For GeSnSb4Te8 (single layer), the band gap depends on the biaxial strain in its plane. The search seeks a band gap of 0.21 eV, within 0.01 eV. The calculations use CP2K with LDA. The possible settings are 0, +1, +2 and +4 %. Values between them were not calculated.

At 0 %, the first result is 0.49 eV. A result that is too high at an extreme setting leaves settings on one side only. The search therefore continued with +2 %. This run gave 0.34 eV. The last two runs define a straight line. It meets the target at about +3.7 %. The next run is at +4 %, the nearest setting. The result is 0.21 eV. The result lies within the tolerance. No further runs were needed.